Among 13 nitrogen-doped crystals, one with a maximum gap near the Fermi level of 0.64 eV, within 0.07 eV, is sought. Candidates are calculated one at a time with HSE06 in the unnamed code. Earlier calculations supply the following values of distance to the site's neighbours:

| candidate | crystal structure | defect | mean distance to neighbours (Å) |
|---|---|---|---|
| CaV2O5 | Pmmn | N-doped, cell of 32 atoms | 1.5685 |
| BaSrCa2Sb2O | I4mm | N-doped, cell of 35 atoms | 2.4409 |
| Ba2LaRuO6 | P-1 | N-doped, cell of 40 atoms | 1.6367 |
| Cu3AsS4 | Pmn2_1 | N-doped, cell of 32 atoms | 1.9310 |
| InAgSe2O8 | C2/m | N-doped, cell of 48 atoms | 1.7006 |
| AuO | P2_1/c | N-doped, cell of 32 atoms | 1.9613 |
| CdGeP2 | I-42d | N-doped, cell of 32 atoms | 2.1503 |
| TiFe4Si3 | P4/mmm | N-doped, cell of 32 atoms | 2.3129 |
| ZnSnP2 | I-42d | N-doped, cell of 32 atoms | 2.1374 |
| Mg2VO3 | Immm | N-doped, cell of 36 atoms | 2.0843 |
| Na3InP2O8 | C2/m | N-doped, cell of 42 atoms | 1.6469 |
| MgVO3 | Cmcm | N-doped, cell of 40 atoms | 1.5663 |
| SrRuTeO6 | P312 | N-doped, cell of 27 atoms | 1.9121 |

The choice is guided by earlier results for nitrogen-doped crystals: where the distance to the site's neighbours is larger, values of maximum gap near the Fermi level are mostly lower. The first result, for N-doped AuO, is 1.04 eV. This is above the target. A candidate with a larger distance to the site's neighbours should help, and N-doped Mg2VO3 has one, at 2.0843 Å. Its result is 2.24 eV. The result for N-doped Mg2VO3 moved away from the target, against the rule of thumb, so the distance to the site's neighbours is not all that counts. The search goes on. To bring the value down, N-doped TiFe4Si3 is next, as its distance to the site's neighbours is larger (2.3129 Å). The result is 0.65 eV. Being close enough to 0.64 eV, this crystal ends the search.